## The band gap of KLaO2 (R-3m) and the pressure that delivers it

At what pressure does the band gap of KLaO2 (R-3m) reach 4.121 eV, to within 0.010 eV? Calculations with r2SCAN in VASP 6.6.1 answer the question. Any answer has to come from a short list, since runs are available at 0, 2.5, 5 and 7.5 GPa and nowhere in between.

A first calculation at 0 GPa comes out at 4.254 eV. The search began at an extreme setting, and the result came out too high. That leaves settings on one side only. Trying 2.5 GPa next gives 4.200 eV. The linear estimate from the two latest runs is about 6.2 GPa. Running at 5 GPa, the nearest possible setting, gives 4.121 eV. The result is within the tolerance, so the search finishes after three runs.

The table below lists every calculation described above, in the order in which it was carried out.

| pressure (GPa) | band gap (eV) |
|---|---|
| 0 | 4.254 |
| 2.5 | 4.200 |
| 5 | 4.121 |